### Finding the biaxial strain in the (0001) plane that gives HfSiC2 (R3m) a chosen minimum direct gap

For HfSiC2 (R3m), the minimum direct gap should reach 2.54 eV, within 0.01 eV. The biaxial strain in the (0001) plane needed is found with GLLB-SC in GPAW 26.7.0. All structures had first been relaxed, using PBEsol. The choice is limited to -2, -1, 0, +1 and +2 %, since runs are possible only there.

At 0 %, the first run gives 2.46 eV. The value is too low. With one run the direction is unknown, so a second is made at +1 %, giving 2.54 eV. This meets the target of 2.54 eV within the tolerance after two runs.